Screening crystals that contain arsenic by effective hole mass

An effective hole mass of 0.25 mₑ, to within 0.01 mₑ, is wanted from among 14 crystals that contain arsenic. The effective hole mass is worked out in VASP 6.6.1 with PBE, one crystal at a time. From earlier calculations, the candidates have the following values of minimum direct gap.

\begin{tabular}{lrr}
\hline
candidate & structure & minimum direct gap (eV) \\
\hline
Al3Ga2As3P2 & R3m & 1.02 \\
Ga3In2As2P3 & Cm & 0.46 \\
Ga6As5P & Cm & 0.37 \\
AlGa5As2P4 & P3m1 & 0.80 \\
Al3B3AsP5 & Pmm2 & 0.65 \\
CaZnAsI & R3m & 1.07 \\
Al4As3P & I-42m & 1.50 \\
Al2Ga5InAs8 & Cm & 0.19 \\
AlIn4AsP4 & Cm & 0.57 \\
B4Sb3As & P-4m2 & 0.68 \\
Al3In2As3P2 & Cm & 1.09 \\
Ga8As7P & Pm & 0.30 \\
LaMnFeIr2As12 & P-1 & 0.58 \\
AlGa2As2P & I-4m2 & 1.07 \\
\hline
\end{tabular}

In earlier results for crystals that contain arsenic, the effective hole mass was mostly larger where the minimum direct gap was larger. This rule, limited to crystals that contain arsenic, informs the selection.

Ga8As7P is calculated first and gives 0.05 mₑ. Below the target, so the search moves to a larger minimum direct gap. CaZnAsI, with 1.07 eV, gives 0.19 mₑ. Linear estimate from the last two results: a minimum direct gap of about 1.40 eV. The closest remaining candidate is Al4As3P, at 1.50 eV. It gives 0.26 mₑ. The crystal matches the target of 0.25 mₑ, so no further crystals need checking.